# Control of the minimum direct gap of ZnCdSeS (P3m1) by the biaxial strain in the (11-20) plane

To find where the minimum direct gap of ZnCdSeS (P3m1) equals 0.361 eV within 0.020 eV, we vary the biaxial strain in the (11-20) plane and calculate each setting with LDA in VASP. We compute this quantity only at -1.5, 0, +1.5 and +3 %.

A first calculation at 0 % gives 0.736 eV. This is too high, and a single run does not show which way to go, so we add a second run at +3 %, which gives 0.359 eV. With this value inside the tolerance around the target of 0.361 eV, the search concludes.